The question: which of 11 crystals that contain silicon has a Debye temperature of 411.48 K, within 20.00 K? We calculate the Debye temperature with PBEsol in GPAW 26.7.0, one candidate at a time.

We start from known values. Earlier calculations give the following volumes per atom:

| candidate | volume per atom (Å³) |
|---|---|
| SiGeAs2O (Cc) | 20.37 |
| LiAlSi (half-Heusler) | 17.23 |
| Mg8SiSn3 (Pm-3m) | 24.29 |
| Si2Ge (I4_1/amd) | 20.98 |
| Si6SnPb (R3m) | 23.61 |
| Mg4SiGe (P4/nmm) | 21.28 |
| Si3Ge5 (P-43m) | 21.81 |
| MgSiN2 (I-42d) | 10.67 |
| HfSiO4 (Cmmm) | 10.24 |
| Si2Ge3Sn (I-4m2) | 23.58 |
| Si4GeC3 (P-43m) | 12.68 |

Earlier results give a guide for crystals that contain silicon: when the volume per atom is larger, the Debye temperature is mostly lower.

First up is MgSiN2, with a Debye temperature of 829.60 K.

That is too high, so next we take a crystal with a larger volume per atom: Si2Ge3Sn, whose volume per atom is 23.58 Å³. It gives 363.34 K.

A straight line through the last two results puts the target at a volume per atom of about 22.25 Å³. Of those left, Si3Ge5 comes nearest (21.81 Å³), and it gives 420.87 K.

This crystal meets the target, and we stop after three runs.